Which of 10 crystals of the NiAs type has a density of 2.3 g/cm³, within 0.4 g/cm³? The density is calculated with PBE in the unnamed plane-wave code, one candidate at a time. Each candidate's mean atomic mass, known beforehand, is given below.

```
candidate  mean atomic mass (u)
LiO                          11
CuW                         124
WBi                         196
NiO                          37
KBr                          60
MoS                          64
MoGe                         84
CsSe                        106
ZrC                          52
CoSi                         44
```

Among crystals of the NiAs type, a higher mean atomic mass has mostly gone with a higher density in earlier results. The choice follows this trend.

First: CoSi. Result: 5.8 g/cm³. That is too high, so the next candidate has a lower mean atomic mass: LiO, at 11 u. It gives 2.4 g/cm³. A match. Search finished after two runs.